The band gap of 13 crystals that contain carbon is to be calculated with PBEsol in GPAW 26.7.0, one candidate at a time, until one meets 1.717 eV within 0.100 eV. All structures had previously been relaxed with r2SCAN, a different method from the one used for the properties.

Each candidate's mean atomic mass, already known, appears in the table below.

| candidate | structure | mean atomic mass (u) |
|---|---|---|
| Zr3Ge2PbC2 | Cmm2 | 81.3 |
| Nb5MoP3C3 | P3m1 | 57.5 |
| MgC2 | I4/mmm | 16.1 |
| GeC | zinc blende | 42.3 |
| Be2C | antifluorite | 10.0 |
| SrC2 | I4/mmm | 37.2 |
| HfSiC2 | P6_3mc | 57.6 |
| MgC2 | P4_2/mnm | 16.1 |
| Ta4VC5 | C2/m | 83.5 |
| CaC2 | I4/mmm | 21.4 |
| Ti3Nb3Al2C4 | P3m1 | 43.7 |
| CuBC4N4 | P-43m | 17.8 |
| Nb2CN | P4/mmm | 53.0 |

For crystals that contain carbon, earlier results indicate that the band gap is mostly smaller where the mean atomic mass is higher, and the search made use of this. We begin with CaC2, which gives 1.260 eV. Since the result lies below the target, we turn to a crystal with a lower mean atomic mass, namely Be2C (10.0 u), which yields 1.942 eV. This is too high, so a crystal with a higher mean atomic mass comes next: MgC2 (I4/mmm), whose mean atomic mass is 16.1 u. It gives 1.656 eV. This is the crystal that was sought, and the search ends here.